Calculations at the PBEsol level with VASP were used to find the biaxial strain in its plane for which the mean nearest-neighbour distance of MoTeO6 (single layer) equals 1.833 Å to within 0.001 Å. The search is limited to the values 0, +1.5, +3 and +4.5 %, at which calculations can be performed.

A first run at +4.5 % gave 1.837 Å. The value obtained so far was too high. Since stretching a crystal usually moves its atoms apart, the search moved to +1.5 %, which gave 1.829 Å. A straight line through the last two runs reaches the target at about +3.0 %. The nearest available setting, +3 %, gave 1.835 Å. No setting was found that meets the tolerance. The results for +1.5 % and +3 %, two neighbouring settings, lie on either side of 1.833 Å. With 1.835 Å, +3 % comes closest. Interpolating linearly between the two results gives an estimate of about +2.5 %.